The target is a Debye temperature of 735 K for BeGa2O4 (P2_1/m), with a tolerance of 9 K. The share of Ga replaced by Al is varied, and each setting is calculated with MACE-MPA-0 in MACE. Only the values 25, 50, 75 and 100 % can be sampled in the calculations.

A first run at 25 % yields 555 K. Run one used the outermost setting, and the value came out too low. The remaining settings are all on one side. The search moved to 50 %. This run gave 604 K. Not far enough yet. Continuing in the same direction, the run at 75 % gives 665 K.

The value moved toward the target but did not reach it. The next run goes further, to 100 %. It gives 741 K. The value is within the tolerance. No further runs are needed. The search took four runs. The runs, interpolated, place an exact 735 K at about 98.0 %.